Goal: a density of 10.609 g/cm³ (within 0.010 g/cm³) for Ag (fcc), reached by changing the biaxial strain in the (001) plane. Calculations were done with EAM in LAMMPS. The possible settings were -3, -2, -1 and 0 %, and runs were restricted to these.

We started at 0 %, which gave 10.472 g/cm³. Because stretching a crystal usually lowers its density and the last result was too low, the next setting followed directly: -1 %. Its run gave 10.538 g/cm³. A linear estimate from the last two runs gave about -2.1 %. At -2 %, the nearest available setting, the result was 10.613 g/cm³. This was close enough to 10.609 g/cm³, which ended the search after three runs.